## Adjustment of biaxial strain in the (0001) plane to reach a target band gap in Mo4Te6SeS (P3m1)

The search concerns Mo4Te6SeS (P3m1) and asks which biaxial strain in the (0001) plane brings its band gap to 0.65 eV, within 0.02 eV. The answer is obtained from HSE06 calculations in VASP. Prior to these calculations, the structures had been relaxed with r2SCAN+rVV10. Calculations are available only at -1.6, -0.8, 0 and +0.8 %.

Initially, a run is made at 0 %. It returns 0.47 eV. Since the result falls short of the target and the direction of the dependence is not yet known, a further run follows at -0.8 %. The result there is 0.61 eV. The change was in the right direction, though insufficient. Continuing further, a run at -1.6 % gives 0.66 eV. This lies within the tolerance, and no further runs are required. Interpolated between the calculated points, exactly 0.65 eV would be attained at about -1.440 %.